We are looking among 14 crystals of three elements for one with a minimum direct gap of 0.40 eV, give or take 0.10 eV. Candidates are calculated one by one with PBEsol+D3(BJ) in SIESTA. The volume per atom for each candidate is already known from earlier calculations:

| candidate | structure | volume per atom (Å³) |
|---|---|---|
| Mg4ZnO5 | Immm | 9.3 |
| Na4SnO3 | Cc | 15.9 |
| LiCuS | half-Heusler | 13.2 |
| Cd2TeSe | P-4m2 | 29.7 |
| Mg2BrCl3 | P-6m2 | 26.4 |
| AlIn2Sb3 | P3m1 | 32.1 |
| Al2SeS | R3m | 22.3 |
| Ga2SeS | Cm | 22.0 |
| KClO3 | P2_1/m | 16.0 |
| Mg3TeC | Pm-3m | 17.4 |
| Zn2TeS | P6_3mc | 23.1 |
| Li8S3O | Pm-3m | 12.8 |
| Bi2SeO2 | I4/mmm | 18.0 |
| ZnHgS2 | Cm | 21.8 |

Earlier work on crystals of three elements gives a useful rule of thumb: larger volume per atom, mostly smaller minimum direct gap. That is what steers the next pick.

We start with Al2SeS. Its minimum direct gap is 2.39 eV. That is too high, so we move to a crystal with a larger volume per atom: AlIn2Sb3, at 32.1 Å³. It gives 0.34 eV. The search is done, since this crystal is the match. Total: two runs.